Search for a specified mean nearest-neighbour distance in crystals of three elements

This section identifies which of 13 crystals of three elements reaches a mean nearest-neighbour distance of 2.3086 Å to within 0.0300 Å. Each candidate is calculated in turn with PET-OMAD-S in UPET 0.3.1. The table below gives the known mean atomic mass for every candidate.

| candidate | structure | mean atomic mass (u) |
|---|---|---|
| AlCuS2 | I-42d | 38.7 |
| BaPdTe | I4_1md | 123.8 |
| BaMg4Si3 | P4/mmm | 39.9 |
| SrNiCl6 | R-3m | 44.9 |
| YAl5N6 | P2/m | 25.7 |
| GaIn3Sb4 | Cm | 112.7 |
| Mg4Te3Se | P3m1 | 69.9 |
| Si4SnC5 | Cm | 29.1 |
| SrZn4S5 | R-3m | 50.9 |
| K2Sb4S7 | C2/c | 60.7 |
| Zn3HgTe4 | P3m1 | 113.4 |
| AlGa4P5 | I-4m2 | 46.1 |
| Mg4GePb | P4/mmm | 62.8 |

Earlier results for crystals of three elements show that those with a higher mean atomic mass mostly have a larger mean nearest-neighbour distance. This guides the choice of candidates. For AlCuS2, the first candidate, the mean nearest-neighbour distance comes out as 2.2690 Å. To raise the result, we select SrNiCl6, with a higher mean atomic mass of 44.9 u. Its value is 2.3145 Å. This crystal is therefore the one sought, found after two runs.